# Finding the biaxial strain in the (100) plane at which BaCaTi2O6 (Pmm2) reaches a set minimum direct gap

Target: a minimum direct gap of 4.888 eV, within 0.060 eV, for BaCaTi2O6 (Pmm2). Setting varied: biaxial strain in the (100) plane. Method: evGW@r2SCAN in VASP. Before these calculations, all structures had been relaxed with HSE06. No setting other than -2.4, -1.2, 0, +1.2 and +2.4 % can be run.

The search starts at 0 %, which gives 5.208 eV. Above the target, and with one run the way to go is unclear. The run at -2.4 % gives 4.577 eV.

A straight line through the two latest results meets the target near -1.2 %, so the next run uses -1.2 % and gives 4.886 eV. The value falls within the tolerance, and no further runs are needed.